The question is at which strain along [001] under uniaxial stress the minimum direct gap of Pb4Se3S (P4/mmm) reaches 0.30 eV, within 0.01 eV. Calculations with HSE06 in PySCF provide the answer. Before the calculations, the structures were relaxed with PBEsol. Calculations are available only at -4.5, -3, -1.5 and 0 %, so the search is confined to these settings.

At 0 %, the initial run yields 0.51 eV. With the first run placed at one end of the range of settings and its result too high, the remaining candidates all lay on one side, and the following run, at -3 %, gave 0.40 eV. A straight line through the last two results reaches the target at about -5.7 %. The nearest available setting is -4.5 %, which gives 0.30 eV. This is close enough to the target of 0.30 eV, and the search ended after three runs.

In the table below, the runs described above appear in the sequence in which they were performed.

```json
[
  {"strain (%)": 0, "minimum direct gap (eV)": 0.51},
  {"strain (%)": -3, "minimum direct gap (eV)": 0.40},
  {"strain (%)": -4.5, "minimum direct gap (eV)": 0.30}
]
```